The task is to find the biaxial strain in the (001) plane at which YScGaN3 (Imm2) has an in-plane stress of 11.143 GPa, to within 1.000 GPa. Each run uses PBEsol in VASP. Runs can only be done at -3, -1.5, +1.5 and +3 %. Nothing in between is available.

Starting at -1.5 %, the calculation returns -6.336 GPa. So far the result is too low. It is known that more stretching needs more tensile stress. This points to +1.5 % as the next setting, and it gives 5.848 GPa. The linear estimate from the last two runs puts the target near +2.8 %. We run at +3 %, the closest setting, and obtain 11.173 GPa. That is close enough to the target of 11.143 GPa, so the search stops here after three runs.